Task: which of 12 crystals of the NiAs type has a minimum direct gap of 3.04 eV, within 0.20 eV? We calculate the minimum direct gap with r2SCAN in GPAW, one candidate at a time.

For each candidate, the mean nearest-neighbour distance is known from earlier work. Here are the values.

| candidate | mean nearest-neighbour distance (Å) |
|---|---|
| MgSe | 2.74 |
| BaS | 3.23 |
| AlN | 2.04 |
| SrO | 2.58 |
| CdS | 2.74 |
| MgTe | 2.97 |
| ZnS | 2.54 |
| BaO | 2.76 |
| BeSe | 2.46 |
| PbTe | 3.28 |
| CdSe | 2.85 |
| LiBr | 2.75 |

Which candidate comes next? For crystals of the NiAs type, earlier results help. A larger mean nearest-neighbour distance there mostly means a smaller minimum direct gap. Candidate 1 is MgTe. We get a minimum direct gap of 2.76 eV. Too low. We move to a smaller mean nearest-neighbour distance and choose CdSe, whose mean nearest-neighbour distance is 2.85 Å. The result is 0.56 eV. For CdSe, the value went the wrong way. The rule of thumb does not hold here. The mean nearest-neighbour distance is not the only factor. The search goes on. We are below the target, so I chose BeSe, which has a smaller mean nearest-neighbour distance (2.46 Å). The calculation gives 3.01 eV. This matches the target of 3.04 eV. The search ends here.